Here is the question. At which strain along [0001] under uniaxial stress does the volume per atom of Mg4ZnHgAs4 (P3m1) reach 19.957 Å³, within 0.030 Å³? We answer it with PET-MAD-S 1.6+D3(BJ) calculations in UPET. There are runs at -4.5, -3, -1.5 and 0 %. Those are the only settings we can use.

First try: 0 %. That gives 20.475 Å³.
Right now we are too high. From physics, stretching a crystal usually gives it more volume. So the next run should use -3 %. That run gives 20.122 Å³.
Draw a straight line through the last two runs. It hits the target at about -4.4 %. The nearest setting we can use is -4.5 %, and it gives 19.954 Å³.
That result falls inside the tolerance. The search ends here, with three runs in total.